The aim is to find the biaxial strain in the (001) plane at which the mean nearest-neighbour distance of Sr2HfTiO6 (I4/m) reaches 2.116 Å, within 0.001 Å. Calculations with MACE-MPA-0+D3(BJ) in MACE are used to answer this. Because the runs were restricted to 0, +0.75, +1.5 and +2.25 %, intermediate settings are not considered here.

For the first run, at 0 %, the value obtained is 2.111 Å. Given that stretching a crystal usually moves its atoms apart, and that the present value is too low, the setting +1.5 % follows. Its result is 2.120 Å. Drawing a straight line through the two most recent results puts the target near +0.83 %. The closest setting that can be used, +0.75 %, yields 2.116 Å. Since the target of 2.116 Å is met within the tolerance, the search stops here.